Runs with r2SCAN in VASP are used to find the strain along [0001] under uniaxial stress at which SiGeSn (P3m1) reaches a transverse strain of −0.23 %. A deviation of up to 0.04 % is accepted. The runs are limited to -2.4, -1.2, +1.2 and +2.4 %.

The search begins with a run at +2.4 %, which gives −0.40 %.

The current value is too low. The next setting follows from physics, because a crystal that is stretched in one direction usually shrinks across it. We choose −1.2 %. It yields 0.23 %.

A straight line through the last two runs reaches the target at about +1.4 %. The nearest available setting is +1.2 %. It gives −0.21 %.

The result lies within the tolerance. No further runs are needed.